Finding the biaxial strain in the (0001) plane that gives TiNb3Al2C2 (P-3m1) a wanted volume per atom

The question is which biaxial strain in the (0001) plane gives TiNb3Al2C2 (P-3m1) a volume per atom of 13.73 Å³, to within 0.04 Å³, and it is answered by PET-OMAD-S calculations in UPET 0.3.1. Calculations are available only at -2, -1, 0, +1 and +2 %, so the answer has to be chosen from among these settings.

Starting at +2 %, the result is 14.50 Å³. The result up to now is too high. It is known that stretching a crystal usually gives it more volume, so the setting should be changed in that sense, and we therefore try 0 %, obtaining 14.13 Å³.

Drawing a straight line through the last two results, we expect the target near −2.2 %. We therefore run at −2 %, the closest available setting, and obtain 13.74 Å³. That is close enough to the target, and the search is complete after three runs.